From 8 crystals of space group P2_1 that contain nitrogen, a crystal is to be identified whose volume per atom is 12.47 Å³, within 0.10 Å³. The volume per atom is obtained one candidate at a time from PBEsol calculations in VASP 6.6.1.

The table below lists the mean atomic mass of each candidate, which is already known.

| candidate | mean atomic mass (u) |
|---|---|
| Sn2PN3 | 52 |
| TiNbNO3 | 34 |
| SiGeN2O | 29 |
| ZnH4SN2 | 16 |
| Cd2SiGeN4 | 48 |
| Ge2PN3 | 36 |
| Si2PN3 | 22 |
| Zn2SiGeN4 | 36 |

Since earlier results for crystals of space group P2_1 that contain nitrogen show that a higher mean atomic mass mostly accompanies a larger volume per atom, this relation serves as a guide in choosing among the candidates.

The search begins with TiNbNO3. Its volume per atom is calculated to be 10.11 Å³.

As the value falls short of the target, the next candidate should have a higher mean atomic mass. This is Sn2PN3, at 52 u, which gives 13.60 Å³.

The last two results, joined by a straight line, point to a mean atomic mass of about 46 u. The nearest candidate left is Cd2SiGeN4 (48 u), which gives 12.44 Å³.

This lies within the tolerance, and the crystal is accordingly the one sought.